**Finding the biaxial strain in the (001) plane at which TiAl (P4/mmm) reaches a target density of states near the Fermi level**

Question: what biaxial strain in the (001) plane gives TiAl (P4/mmm) a density of states near the Fermi level of 0.857 states/eV per atom, within 0.004 states/eV per atom? The runs below use r2SCAN as implemented in the unnamed code. Runs are available at -1.5, 0, +1.5 and +3 % and at no other settings.

Run one, at 0 %: 0.781 states/eV per atom.

That is too low, and one run does not show which way to go, so I try +1.5 %. It gives 0.808 states/eV per atom.

Fitting a straight line to the last two runs, I expect the target near +4.2 %. The run at +3 %, the nearest option, gives 0.858 states/eV per atom.

The value is close enough to 0.857 states/eV per atom, so I end the search after three runs.